This search looks among 12 crystals of space group Amm2 for one whose formation energy is −0.7032 eV/atom within 0.0900 eV/atom, calculating candidates one by one with LDA in SIESTA 5.4.2.

The table below gives the mean nearest-neighbour distance of each candidate, taken from earlier calculations.

<table>
<tr><th>candidate</th><th>mean nearest-neighbour distance (Å)</th></tr>
<tr><td>Sr2Zr2Te3Se3</td><td>2.8425</td></tr>
<tr><td>Ga4As3P</td><td>2.4000</td></tr>
<tr><td>In5Ni3Sn3Sb</td><td>2.6368</td></tr>
<tr><td>SrCaRu2O6</td><td>2.0517</td></tr>
<tr><td>SnPbSe2</td><td>2.7976</td></tr>
<tr><td>MgZnSn4O10</td><td>2.0234</td></tr>
<tr><td>MgCd3Se2S2</td><td>2.4969</td></tr>
<tr><td>TaCuS3</td><td>2.3094</td></tr>
<tr><td>PbZrO3</td><td>2.0966</td></tr>
<tr><td>Al3NiCuRu</td><td>2.4923</td></tr>
<tr><td>Zr2AlIn2CdNi4</td><td>2.5374</td></tr>
<tr><td>In2W2GeP</td><td>2.5773</td></tr>
</table>

Among crystals of space group Amm2, a larger mean nearest-neighbour distance has mostly gone with a higher formation energy in earlier results, which helped direct the search.

Starting with Al3NiCuRu, the calculated formation energy is −0.5745 eV/atom.

The value exceeds the target, so the next candidate has a smaller mean nearest-neighbour distance. This is TaCuS3, with 2.3094 Å, and it gives −0.7151 eV/atom.

Since this result lies within the tolerance, the crystal is the one sought, and no further candidates were needed.